The biaxial strain in its plane giving Bi2Te2Se (single layer) an electron affinity of 4.870 eV (within 0.020 eV) is sought. Each run uses LDA in GPAW 26.7.0. Runs are available only at -0.75, 0, +0.75 and +1.5 %.

At 0 %: 4.745 eV.

Low by more than the tolerance. Second point at +1.5 %: 4.988 eV.

A line through the last two results gives about +0.77 %. Nearest setting is +0.75 %, result 4.869 eV.

This is within the tolerance around the target of 4.870 eV, so the search ends here after three runs.